# Choice of number of layers for a set ionisation energy of PbO (P4/nmm)

This entry seeks the number of layers at which PbO (P4/nmm) has an ionisation energy of 4.503 eV. A deviation of 0.020 eV is accepted. The runs use LDA in Quantum ESPRESSO 7.5. Relaxation of the structures was done separately, with rev-vdW-DF2. Only the settings 1, 2, 3 and 5 layers are available for runs.

The search starts at 5 layers. The value there is 4.433 eV. The first setting tried was the outermost one available. The value it produced was too low. Only one direction is left open. The next run uses 3 layers and returns 4.490 eV. The tolerance is met. The search is complete after two runs.